The aim is to find, among 9 crystals that contain antimony, one whose density equals 5.82 g/cm³ within 0.10 g/cm³. Candidates are calculated one at a time with PBE+D2, using Quantum ESPRESSO 7.5. The candidates and their known mean atomic mass are as follows.

```json
[
  {"candidate": "Mg3Sb2", "structure": "P-3m1", "mean atomic mass (u)": 63},
  {"candidate": "Sb2Se3", "structure": "R-3m", "mean atomic mass (u)": 96},
  {"candidate": "Sb2Te3", "structure": "R-3m", "mean atomic mass (u)": 125},
  {"candidate": "GaIn2Sb2As", "structure": "Imm2", "mean atomic mass (u)": 103},
  {"candidate": "Ni2SbAs", "structure": "P-6m2", "mean atomic mass (u)": 79},
  {"candidate": "SbTe", "structure": "P6_3/mmc", "mean atomic mass (u)": 125},
  {"candidate": "SbTe", "structure": "P-3m1", "mean atomic mass (u)": 125},
  {"candidate": "Al3SbAs2", "structure": "P3m1", "mean atomic mass (u)": 59},
  {"candidate": "Al2SbAs", "structure": "R3m", "mean atomic mass (u)": 63}
]
```

For crystals that contain antimony, earlier results indicate that the density is mostly higher where the mean atomic mass is higher. This trend guides the search.

1. We start with Al3SbAs2, which gives 3.99 g/cm³.
2. The value is too low. We therefore turn to GaIn2Sb2As, whose mean atomic mass is higher at 103 u, and obtain 5.75 g/cm³.

This matches the target of 5.82 g/cm³, so the search ends with this crystal.